At which pressure does the band gap of Sr2TiPbO6 (Amm2) reach 1.133 eV, within 0.010 eV? We answer this with PBE calculations in VASP 6.6.1. The available runs cover 0, 3, 6, 9 and 12 GPa and no other settings.

The first run, at 0 GPa, gives 0.901 eV.

The first run uses a setting at the end of the available range and gives a value that is too low. Only settings on one side remain, so the next run uses 6 GPa, which gives 1.088 eV.

The result moves toward the target but falls short, so we continue to 9 GPa and obtain 1.130 eV.

That is within the tolerance, which ends the search after three runs.